This search asks at which strain along [001] under uniaxial stress W2MoSi6 (Fmmm) reaches a uniaxial stress of 4.5 GPa, within 0.8 GPa. MACE 0.3.16 with MACE-MPA-0 supplies the values. The available runs use -1.5, -0.75, +0.75 and +1.5 %, and nothing lies in between.

The search begins at -1.5 %, which gives -8.4 GPa. The current result is too low. Since more stretching needs more tensile stress, the next run moves to +0.75 %, which gives 4.0 GPa. The search ends here, since the result matches 4.5 GPa within the tolerance.